## Selection by effective electron mass from crystals that contain oxygen

I ask which of 11 crystals that contain oxygen has an effective electron mass of 1.547 mₑ, within 0.050 mₑ, and calculate the effective electron mass for one candidate at a time with r2SCAN in the unnamed plane-wave code. The structures used here had been relaxed beforehand with PBEsol, not with the method of the calculations themselves.

For each candidate, the table gives its minimum direct gap from earlier calculations.

```
candidate     structure  minimum direct gap (eV)
Li2NbSbO6           R-3                    3.874
SrSc2HfO6           R32                    3.537
Li4Zn2SiGeO8         Pm                    4.201
Ba2SnPbO6          I4/m                    0.836
GaInO3               Cm                    1.929
La2LuAlO6            Pm                    3.833
KScZr2O6           Amm2                    4.283
YNbO4              P2_1                    3.341
Ge3CO8               C2                    4.123
SrZnTeO            Cmcm                    0.945
ScGaO3             C2/m                    4.185
```

I choose candidates with the help of earlier results for crystals that contain oxygen: in these, the minimum direct gap and the effective electron mass mostly rise together, so a larger minimum direct gap points to a larger effective electron mass.

Beginning with SrSc2HfO6, I get 0.564 mₑ.

Too low. I therefore pick KScZr2O6, whose minimum direct gap is larger at 4.283 eV, and obtain 1.558 mₑ.

The search is complete after two runs, since this is the crystal sought.